The question: which of 12 crystals of three elements has a maximum zone-centre phonon frequency without LO shift of 315.6 cm⁻¹, within 20.0 cm⁻¹? We calculate the maximum zone-centre phonon frequency without LO shift with PET-MAD-S 1.6 in UPET 0.3.1, one candidate at a time. The table lists the mean nearest-neighbour distance of each candidate, as known from earlier calculations.

```
candidate,structure,mean nearest-neighbour distance (Å)
BeAgAs,P6_3/mmc,2.4592
Ba2MgBr6,P-3m1,3.0204
AlInAs2,P-4m2,2.5144
Cu6SeC,P-6m2,2.1620
Hf3C2N,C2/m,2.2859
Zr3Si3N8,Pm,1.8242
LiSbSe2,Cm,2.6265
Al3Ga4N7,R3m,1.9123
AlGa2Sb3,P3m1,2.6613
HfMoP2,Imm2,2.5069
Pt2SiPb,Pmc2_1,2.4943
SrBrCl,Cmmm,2.9431
```

For crystals of three elements, earlier results suggest a simple rule: a larger mean nearest-neighbour distance mostly means a lower maximum zone-centre phonon frequency without LO shift. We follow it here.

1. The first candidate, BeAgAs, comes out at 581.7 cm⁻¹.
2. That is too high, so next we take a crystal with a larger mean nearest-neighbour distance: AlGa2Sb3, whose mean nearest-neighbour distance is 2.6613 Å. It gives 328.9 cm⁻¹.

So AlGa2Sb3 is our crystal, at 328.9 cm⁻¹, found after two runs.